# On the choice of biaxial strain in the (001) plane that gives In2SiGeO7 (Cm) a desired minimum direct gap

This section follows a search for the biaxial strain in the (001) plane that gives In2SiGeO7 (Cm) a minimum direct gap of 2.90 eV, within 0.02 eV, the minimum direct gap being calculated with r2SCAN in GPAW 26.7.0. Only the settings -1.5, 0, +1.5 and +3 % are open to calculation, which means that the value in question has to be located within this fixed set.

Starting at -1.5 %, one obtains 3.35 eV. The search began at an end of the available settings, where the result proved too high. With every remaining option on the opposite side, the natural next step was 0 %, and it produced 3.19 eV.

Taking the last two results as lying on a straight line gives an estimate of about +2.7 % for the target. The closest setting available is +3 %, where the calculation gives 2.89 eV. That is close enough to 2.90 eV, so no further run is needed.

A complete record of the runs, listed in the order of their execution, is given in the table below.

```json
[
  {"strain (%)": -1.5, "minimum direct gap (eV)": 3.35},
  {"strain (%)": 0, "minimum direct gap (eV)": 3.19},
  {"strain (%)": 3, "minimum direct gap (eV)": 2.89}
]
```